I wanted to know at which strain along [11-20] under uniaxial stress the uniaxial stress of CdHgSeS (P3m1) reaches -0.61 GPa, within 0.06 GPa. I answered this with calculations using PET-OMat-S in UPET. Calculations are possible at -1.5, -0.75, +0.75 and +1.5 % only, and at no other setting.

At -0.75 %, the first run gives -0.31 GPa.
The current value is too high. From physics, more stretching needs more tensile stress. The next setting is therefore -1.5 %, and there the value is -0.64 GPa.
With this result the search is finished, after two runs in total.
Interpolated between the runs, the value of exactly -0.61 GPa lies at about -1.432 %.